The strain along [100] under uniaxial stress is adjusted until the density of TaVN2 (Pmm2) lies within 0.01 g/cm³ of 11.40 g/cm³. Each run uses PET-OMAD-S as implemented in UPET. The available runs cover the settings -3, -2, -1 and 0 %. No other setting can be run.

The initial setting is 0 %. It gives 11.26 g/cm³. The last result was too low. The correction follows from the fact that stretching a crystal usually lowers its density. The next run was made at −1 %. This gave 11.33 g/cm³. A linear estimate from the last two results points to about −2.0 %. The run at −2 %, the closest available setting, gives 11.40 g/cm³. The result meets the target of 11.40 g/cm³ within the tolerance. No further run is needed, and the search ends after three runs.